Which of 13 crystals that contain magnesium had a bulk modulus of 84.24 GPa, within 5.00 GPa? The bulk modulus was calculated for one candidate at a time with SevenNet-0 in SevenNet.

For each candidate, the mean nearest-neighbour distance was known from previous calculations. These values are collected in the following table.

```
candidate    structure  mean nearest-neighbour distance (Å)
Sr3MgO4         P4/mmm                               2.3222
Mg2Hg2Te3Se       Pmm2                               2.7561
Mg5Cd2O7          C2/m                               2.1083
Mg4HfGeO8         P3m1                               1.9169
Mg4Ta2Se9        P-3c1                               2.5886
Mg4Zn3NiO8        P3m1                               1.9913
CaMgSe2         P4/mmm                               2.8686
Li2MgSnSe3S         Pc                               2.4888
MgCd5Se3S3        P3m1                               2.5864
MgHf2ZnO6           R3                               2.0461
MgZn2Cd3O6        P3m1                               2.0639
MgTiB4            Pmmm                               1.9745
Mg3CdCu4O8        Amm2                               2.0004
```

Earlier results for crystals that contain magnesium showed that those with a larger mean nearest-neighbour distance mostly had a lower bulk modulus, and this guided the choice.

The search began with MgTiB4, which gave 201.77 GPa.

With the result too high, the next pick was CaMgSe2, whose mean nearest-neighbour distance was larger at 2.8686 Å. It gave 59.87 GPa.

Joining the last two results with a straight line suggested a mean nearest-neighbour distance near 2.7150 Å. Mg2Hg2Te3Se, at 2.7561 Å, was the nearest remaining choice and gave 36.51 GPa.

Contrary to the rule of thumb, Mg2Hg2Te3Se took the value further from the target. The mean nearest-neighbour distance alone did not decide the outcome, and the search continued. With the result too low, the next pick was Li2MgSnSe3S, whose mean nearest-neighbour distance was smaller at 2.4888 Å. It gave 28.81 GPa.

The result for Li2MgSnSe3S moved away from the target, against the rule of thumb, so the mean nearest-neighbour distance was not all that counted. The search went on. Since the value was below the target, Mg5Cd2O7 was tried next, with a smaller mean nearest-neighbour distance of 2.1083 Å. The result was 143.02 GPa.

The last two points, on a straight line, placed the target at a mean nearest-neighbour distance of about 2.3041 Å. Among those left, Sr3MgO4 with 2.3222 Å came closest. Its result was 84.91 GPa.

The match was close enough to 84.24 GPa, and the search among the crystals ended with this one.